This search looks for the biaxial strain in the (001) plane that gives CsTlF3 (Fm-3m) a volume per atom of 20.6 Å³, within 0.1 Å³. Each run is a calculation with LDA in VASP 6.6.1. The calculations could be run only at -2, -1, 0, +1 and +2 %.

We start at -2 %. The result is 19.7 Å³. The result is too low. Basic physics says that stretching a crystal usually gives it more volume. This makes 0 % the sensible next setting. It returns 20.3 Å³.

A straight line through the last two runs reaches the target at about +1.0 %. The nearest available setting is +1 %, which gives 20.6 Å³. That does it. The run at +1 % gives 20.6 Å³, and the target is reached after three runs.